For Al3GaSb4 (P-43m), we look for the biaxial strain in the (001) plane that gives a volume per atom of 29.296 Å³ within 0.060 Å³. The volume per atom is calculated with PET-OMAD-S, using UPET. Runs can be done at -2, -1, 0, +1 and +2 %, and at no other setting.

The first setting tried is 0 %, which gives 28.991 Å³. At this point the result is too low. It is known that stretching a crystal usually gives it more volume. Applying this, the next setting is +1 %, and the run gives 29.300 Å³. This lies within the tolerance around the target, and the search is complete after two runs. Interpolated between the runs, the setting that gives exactly 29.296 Å³ is about +0.99 %.